## Finding the share of Te replaced by Se that gives W3MoTe8 (Pm) the wanted lattice parameter a

Problem: at which share of Te replaced by Se does the lattice parameter a of W3MoTe8 (Pm) reach 5.986 Å, to within 0.020 Å? We answer this with PBE+D3(BJ) calculations in the unnamed plane-wave code. Keep in mind that calculations are available only at 0, 12.5, 50, 87.5 and 100 %, so the answer has to be one of these settings.

The calculation at 0 % comes out at 6.276 Å. Result of the first run, at an extreme setting: too high. Settings on one side are therefore excluded, and 50 % is run next. It gives 6.094 Å.

From the last two runs, a linear estimate gives roughly 80 %. The closest available choice is 87.5 %, where we find 5.983 Å. The result lies within the tolerance, and we are done.

The table below lists all runs described above, in the order in which they were made.

| share replaced (%) | a (Å) |
|---|---|
| 0 | 6.276 |
| 50 | 6.094 |
| 87.5 | 5.983 |